Which of 13 crystals with the Heusler structure has a minimum optical phonon frequency of 165.4 cm⁻¹, within 7.0 cm⁻¹? We calculate the minimum optical phonon frequency one candidate at a time with PBEsol in VASP 6.6.1.

For each candidate, the mean nearest-neighbour distance is already known from earlier calculations:

| candidate | mean nearest-neighbour distance (Å) |
|---|---|
| Cs2BrCl | 3.6079 |
| MgAlRh2 | 2.6111 |
| Mg2AgAu | 2.8255 |
| Li2InCu | 2.6819 |
| MgZnAg2 | 2.7607 |
| ScInPd2 | 2.8091 |
| NbPtRu2 | 2.6836 |
| MnAlCo2 | 2.4352 |
| AlGaNi2 | 2.4821 |
| ScGaCu2 | 2.6421 |
| HfGaNi2 | 2.5955 |
| Li2AlIn | 2.7954 |
| MnAlFe2 | 2.4252 |

The choice follows a trend from earlier results for crystals with the Heusler structure: where the mean nearest-neighbour distance is larger, the minimum optical phonon frequency is mostly lower.

1. The first candidate is NbPtRu2, and its minimum optical phonon frequency comes out at 115.9 cm⁻¹.
2. We are below the target and move to a smaller mean nearest-neighbour distance: MnAlCo2, at 2.4352 Å, yields 246.1 cm⁻¹.
3. The linear estimate through the last two points is a mean nearest-neighbour distance of 2.5892 Å. The nearest candidate still open is HfGaNi2, with 2.5955 Å. The result is 118.8 cm⁻¹.
4. By linear estimate from the last two results, the target lies near a mean nearest-neighbour distance of 2.5368 Å. The closest remaining candidate, AlGaNi2 at 2.4821 Å, gives 161.3 cm⁻¹.

With this result the crystal matches 165.4 cm⁻¹, and the search stops after four runs.